To find the biaxial strain in the (0001) plane giving Cs2ClF (R-3m) a mean nearest-neighbour distance of 3.25 Å (tolerance 0.01 Å), a series of SevenNet-0 calculations was run in SevenNet. Calculations are available only at the following settings: -1.2, 0, +1.2 and +2.4 %.

A first calculation at 0 % yields 3.22 Å. Given that the present value is too low and that stretching a crystal usually moves its atoms apart, the appropriate next setting is +1.2 %. It gives 3.23 Å.

The change was in the right direction but too small. A run further on, at +2.4 %, yields 3.25 Å. This is within the tolerance, and the search ends.